Which of 11 crystals of four elements has a band gap of 5.835 eV, within 0.100 eV? We calculate the band gap with CAM-B3LYP in VASP, one candidate at a time. Before these calculations, the crystal structures were relaxed with r2SCAN. The following table shows the mean atomic mass, known in advance for every candidate.

\begin{tabular}{lrr}
\hline
candidate & structure & mean atomic mass (u) \\
\hline
YGaIn2O6 & P-6m2 & 48.4 \\
LuGaIn2O6 & P-6m2 & 57.0 \\
ZnAlSbS & R3m & 61.5 \\
Cu2HgGeS4 & I-42m & 66.1 \\
Cu2HgGeS4 & I-4 & 66.1 \\
In2CuAuTe4 & I-4 & 125.1 \\
ZnCd3Te2Se2 & P3m1 & 102.0 \\
GaAg2BiS4 & I-42m & 77.8 \\
Al4CdAs4Te & R3m & 64.8 \\
Al4CdAs4S & R3m & 55.2 \\
Al4CdAs4Se & R3m & 59.9 \\
\hline
\end{tabular}

Earlier results for crystals of four elements show that those with a higher mean atomic mass mostly have a smaller band gap, and this guides the choice of the next candidate.

1. Starting with Al4CdAs4Te, we find a band gap of 5.044 eV.
2. The result lies below the target. We therefore turn to YGaIn2O6, whose mean atomic mass of 48.4 u is lower, and obtain 6.132 eV.
3. A linear estimate from the last two results points to a mean atomic mass near 52.9 u. The closest remaining candidate is Al4CdAs4S (55.2 u), which yields 5.854 eV.

Al4CdAs4S reaches 5.854 eV, close enough to 5.835 eV, and so ends the search after three runs.